# Finding the pressure that gives Y (hcp) a chosen Fermi velocity

Using WC in FLEUR, we look for the pressure that brings the Fermi velocity of Y (hcp) to 2.688 ×10⁵ m/s, within 0.006 ×10⁵ m/s. Note the two steps: the structures were relaxed with PBE, and the properties were calculated afterwards with a different method. Keep in mind that the settings are fixed in advance. Only 0, 2, 4 and 8 GPa can be used.

We start at 0 GPa. This gives 2.563 ×10⁵ m/s. The first run was made at an extreme setting, and the result was below the target. This leaves settings on one side only. We therefore try 2 GPa next and obtain 2.581 ×10⁵ m/s. The value moved toward the target, though not far enough. So we continue to 8 GPa, which gives 2.692 ×10⁵ m/s. With this result close enough to 2.688 ×10⁵ m/s, the search ends after three runs. For exactly 2.688 ×10⁵ m/s, interpolation between the runs gives a setting of about 7.78 GPa.